We look among 8 crystals of space group Cm that contain selenium for one whose band gap equals 0.63 eV to within 0.05 eV. Each candidate in turn receives an HSE06 calculation in VASP. Before these calculations, we relax the crystal structures with r2SCAN. We know the mean atomic mass of all candidates in advance, as the table below shows.

```
candidate     mean atomic mass (u)
In2Se2S                      83.93
Sn2Pb3Se4S                  120.70
CdCu2SnTeSe3                 90.34
GaCd2AgSeS3                  72.20
Al2Se2S                      48.79
Hf2Sn2SeS7                   74.82
Ge2TeSe                      87.96
Ga2Se2S                      65.89
```

The choice of the next candidate follows a trend seen in earlier results for crystals of space group Cm that contain selenium: a higher mean atomic mass mostly comes with a smaller band gap. We begin with Sn2Pb3Se4S, which gives 0.53 eV. This result is too low, so we turn to a crystal with a lower mean atomic mass: Ge2TeSe, whose mean atomic mass is 87.96 u. It gives 0.76 eV. This result is too high, so we turn to a crystal with a higher mean atomic mass: CdCu2SnTeSe3, whose mean atomic mass is 90.34 u. It gives 0.61 eV. Here the result agrees with the target of 0.63 eV, which identifies this crystal as the one sought.